The question addressed is at which pressure the lattice parameter a of Cs2TlAuI6 (P4/mmm) reaches 5.60 Å, within 0.03 Å. This is answered by PBE calculations in GPAW. For this question, results can be obtained at 0, 2, 4 and 8 GPa only.

A first run was made at 0 GPa, giving 6.15 Å. Because pressure usually shortens the lattice parameters, a value that is too high indicates on which side the next setting should lie. The run is therefore made with 4 GPa. It gives 5.79 Å. A straight line through the last two runs reaches the target at about 6.1 GPa. The nearest available setting, 8 GPa, was run next and gave 5.62 Å. The value is accepted, since it falls within the tolerance of the target. The search ends after three runs.

A summary of all runs is given below, arranged in the order of their execution.

| pressure (GPa) | a (Å) |
|---|---|
| 0 | 6.15 |
| 4 | 5.79 |
| 8 | 5.62 |